I wanted to know at which biaxial strain in the (100) plane the volume per atom of NaCdSb (Pnma) reaches 27.3 Å³, within 0.1 Å³. I answered this with calculations using r2SCAN in VASP. I can only run the calculation at the following settings: -2.4, -1.2, 0, +1.2 and +2.4 %.

At 0 %, the first run gives 26.9 Å³. The current value is too low. From physics, stretching a crystal usually gives it more volume. The next setting is therefore +1.2 %, and there the value is 27.3 Å³. With this result the search is finished, after two runs in total.